The question for this part of the work was at what share of Ru replaced by Pt the density of Ru (hcp) comes to 14.58 g/cm³, within 0.40 g/cm³. We answered it with SevenNet-0 calculations in SevenNet 0.13.0. Our runs are restricted to 0, 25, 75 and 100 %, which means any answer must come from among these points.

A first run at 100 % yielded 20.58 g/cm³. After the first run, made at an extreme of the range, came out too high, the direction of the search was fixed, and the following run at 25 % produced 14.34 g/cm³. This brought the search to an end after two runs: the setting 25 % gives 14.34 g/cm³, as close to 14.58 g/cm³ as required.